We sought the share of Al replaced by In at which the band gap of Al6SbAs3P2 (Cm) reaches 0.24 eV, within 0.08 eV, using r2SCAN calculations in the unnamed code. Runs are available at 0, 16.7, 66.7, 83.3 and 100 % and at no other settings.

We began at 66.7 %, which yields 0.77 eV.

The value exceeds the target. To establish the direction of change, we ran a second calculation at 100 %, which yields 0.20 eV.

This meets the target within the tolerance, and the search is therefore complete.

Interpolated between the calculated settings, the exact value 0.24 eV lies at approximately 97.7 %.